Which of the crystals of space group I-4m2 has the effective electron mass I am after

Goal: among 9 crystals of space group I-4m2, one with an effective electron mass of 0.21 mₑ, within 0.02 mₑ. I run r2SCAN in the unnamed code on the candidates one after the other.

Listing the minimum direct gap of each candidate, taken from calculations done before:

```
candidate    minimum direct gap (eV)
Al2CuAsS2                       1.31
Li2ScInO4                       4.10
Al2CuAsTe2                      1.19
CsNaPdI2Br4                     0.86
La3Si2N3O4                      2.17
GaIn4As2P3                      0.69
Zn3Hg2SeS4                      0.71
Mg2Zn2HgSe5                     1.41
Y2CuPSe2                        1.39
```

I go by a trend among crystals of space group I-4m2: a larger minimum direct gap usually comes with a larger effective electron mass.

First run: Al2CuAsS2, with an effective electron mass of 0.33 mₑ.

That is too high, so next is a crystal with a smaller minimum direct gap: CsNaPdI2Br4, at 0.86 eV. It gives 0.18 mₑ.

The result is below the target, so I picked Al2CuAsTe2, with a larger minimum direct gap of 1.19 eV. Result: 0.25 mₑ.

The search turns up nothing further. What I have so far, together with the rule behind the search, places the wanted minimum direct gap between 0.86 eV and 1.19 eV. I have no untried candidate in that range. My closest result remains 0.18 mₑ, for CsNaPdI2Br4.